**Screening crystals of space group R3m that contain selenium for a crystal with a given Young's modulus**

Among 13 crystals of space group R3m that contain selenium, we look for one with a Young's modulus of 72.4 GPa, to within 2.0 GPa. Calculations use Stillinger-Weber in LAMMPS 22 Jul 2025, one candidate per run. For each candidate, the mean nearest-neighbour distance from earlier calculations is listed here.

| candidate | mean nearest-neighbour distance (Å) |
|---|---|
| Cd2TeSe | 2.67 |
| Zn4CdTe2Se3 | 2.52 |
| Zn2TeSe | 2.51 |
| Zn3CdSe3S | 2.43 |
| Zn4CdSe4S | 2.44 |
| Cd3HgSe3S | 2.57 |
| Zn3Hg2Se4S | 2.46 |
| Hg2TeSe | 2.68 |
| ZnHg4Te4Se | 2.70 |
| Cd4HgTe4Se | 2.74 |
| Cd4HgTe3Se2 | 2.69 |
| Zn3Cd2Te3Se2 | 2.57 |
| Zn5TeSe4 | 2.47 |

Earlier results for crystals of space group R3m that contain selenium point to a trend. A larger mean nearest-neighbour distance mostly comes with a lower Young's modulus, so we pick candidates accordingly.

We start with Zn3Cd2Te3Se2. Its Young's modulus comes out as 64.4 GPa. Because the result is too low, Zn2TeSe is calculated next. Its mean nearest-neighbour distance of 2.51 Å is smaller, and it yields 86.2 GPa. The last value is too high. A larger mean nearest-neighbour distance points to Zn4CdTe2Se3, at 2.52 Å, which gives 72.6 GPa. This is the crystal we were looking for, so the search ends here.